Determination of the strain along [100] under uniaxial stress yielding a specified uniaxial stress for Ni8W (I4/mmm)

The question is at which strain along [100] under uniaxial stress the uniaxial stress of Ni8W (I4/mmm) comes to −3.84 GPa, within 0.70 GPa. It was answered by calculations with PBEsol using the unnamed plane-wave code. Results can be obtained at -2.4, -1.2, +1.2 and +2.4 %, and at no other settings.

The search was begun at +1.2 %, where 3.19 GPa was obtained. Because more stretching needs more tensile stress, a value that is too high indicates on which side the next setting should lie. Accordingly, −2.4 % was tried, with a result of −8.04 GPa.

By a linear estimate, the target is reached at about −1.1 %. The run at the nearest setting, −1.2 %, yielded −3.73 GPa. The value agrees with the target of −3.84 GPa within the tolerance, and the search was therefore stopped after three runs.